Calculations with G0W0@PBEsol in VASP determine at which strain along [110] under uniaxial stress the band gap of Si5Ge3 (P-43m) comes to 0.81 eV within 0.01 eV. All calculations use structures that we first relax with PBEsol. The available settings are limited to -2.25, -1.5, -0.75 and 0 %.

At 0 %, the first calculation yields 0.88 eV. The result at the extreme setting exceeds the target, which leaves settings on a single side. Of these, −0.75 % is the next to run, and it returns 0.80 eV. The search therefore ends after two runs, since the result falls within the tolerance.